Calculations with r2SCAN in VASP are used to find which of 11 crystals of space group Fd-3m has a band gap of 1.55 eV. Candidates are taken one by one, and a deviation of up to 0.20 eV is accepted. The table below gives the mean atomic mass of each candidate, known in advance.

| candidate | mean atomic mass (u) |
|---|---|
| InAs | 95 |
| AlH3 | 8 |
| CsTe2O6 | 54 |
| NiO2 | 30 |
| Sc2Ge2O7 | 32 |
| SiO2 | 20 |
| Ti2C | 36 |
| B | 11 |
| GaSi | 49 |
| Si3N4 | 20 |
| NiGe | 66 |

Previous results for crystals of space group Fd-3m suggest a link: a higher mean atomic mass mostly comes with a smaller band gap. The choice of candidates follows this. For a start, NiGe is taken. Its band gap is 0.00 eV. The result is below the target. A crystal with a lower mean atomic mass is next, GaSi at 49 u, and it gives 0.00 eV. Since the value is too low, NiO2 is chosen next for its lower mean atomic mass, 30 u. It gives 1.61 eV. This crystal meets the target, which ends the search after three runs.